## Locating a specified bulk modulus among crystals of space group Cm

For 13 crystals of space group Cm, the bulk modulus is calculated with SevenNet-0+D3(BJ) in SevenNet 0.13.0, candidate by candidate, until one reaches 44.5 GPa within 4.0 GPa.

Earlier calculations provide the formation energy for the candidates as follows.

```
candidate     formation energy (eV/atom)
PtSn2SeS5                          -0.49
ScGa2InO6                          -2.22
La2SiGeO7                          -2.98
Li3PSe3S                           -0.83
Sb4Te5Se                           -0.17
TaNbGa2O8                          -2.39
Sc2SiGeO7                          -2.95
Bi2Te2Se                           -0.30
Mg2ZnCd2HgO6                       -1.52
Sc2TiSiO7                          -3.31
W4Te3Se5                           -0.45
AlInO3                             -2.25
Y2SiGeO7                           -3.01
```

The choice of candidate follows a trend from earlier results for crystals of space group Cm: where the formation energy is higher, the bulk modulus is mostly lower. The first run, for ScGa2InO6, yields a bulk modulus of 117.7 GPa. The result is too high, so the next candidate has a higher formation energy: Bi2Te2Se, with -0.30 eV/atom. It gives 36.1 GPa. The linear estimate from the last two results is a formation energy of about -0.50 eV/atom. The closest remaining candidate is PtSn2SeS5, with -0.49 eV/atom. It gives 43.5 GPa. The result is close enough to the target, and the search stops at this crystal.